12 crystals that contain scandium. Looking for a formation energy of -0.686 eV/atom (within 0.070 eV/atom). One calculation per candidate, rev-vdW-DF2 in CP2K 2026.2. The table lists the mean nearest-neighbour distance for each candidate. These values come from earlier calculations.

```
candidate	structure	mean nearest-neighbour distance (Å)
ScGaN2	P3m1	2.0077
ScInN2	P3m1	2.1236
ScSb3Te3Se3	R3m	2.9197
NaLiSc2S4	P4/mmm	2.5578
ScB2	P6/mmm	2.0454
ScCd	CsCl type	3.0484
LuScN2	P4/mmm	2.3062
Rb2ScTlCl6	P4/mmm	2.8007
Cs2ScTlCl6	P4/mmm	2.8298
Sc2Hf2CuAg3	I4mm	2.8684
ScGe2SbTe5	R3m	2.9072
Sc2Ge2Te5	R3m	2.8526
```

Among crystals that contain scandium, earlier results link a larger mean nearest-neighbour distance to a higher formation energy in most cases. The choice follows this.

1. First candidate: Cs2ScTlCl6. Formation energy: -1.946 eV/atom.
2. Under target, so larger mean nearest-neighbour distance next. Candidate ScCd, mean nearest-neighbour distance 3.0484 Å. Result: -0.307 eV/atom.
3. Linear estimate for mean nearest-neighbour distance: 2.9979 Å. ScSb3Te3Se3 is closest among those left, with 2.9197 Å. Value -0.506 eV/atom.
4. Over target, so smaller mean nearest-neighbour distance next. Candidate Sc2Hf2CuAg3, mean nearest-neighbour distance 2.8684 Å. Result: -0.141 eV/atom.
5. Result for Sc2Hf2CuAg3 went the wrong way. Mean nearest-neighbour distance alone does not decide it. Continuing. Over target, so smaller mean nearest-neighbour distance next. Candidate Sc2Ge2Te5, mean nearest-neighbour distance 2.8526 Å. Result: -0.713 eV/atom.

This is the crystal we were looking for. The search ends.